# How the strain along [0001] under uniaxial stress can bring GaInN2 (P3m1) to a wanted band gap

To find out at which strain along [0001] under uniaxial stress the band gap of GaInN2 (P3m1) equals 0.18 eV to within 0.01 eV, a series of LDA calculations was run in FLEUR. Before these calculations, the structures of the crystals had been relaxed with a different method, PBEsol. Only the settings -1.2, 0, +1.2 and +2.4 % were available for the runs.

I started with a run at 0 %, which gives 0.35 eV. This value is higher than the target, and to find out which way to go a second run was made at +1.2 %, which gives 0.27 eV. According to a straight line through the last two points, the target lies at about +2.6 %. The nearest setting that can be used is +2.4 %, which gives 0.18 eV. As this falls within the allowed deviation from 0.18 eV, the search stopped here, having taken three runs in total.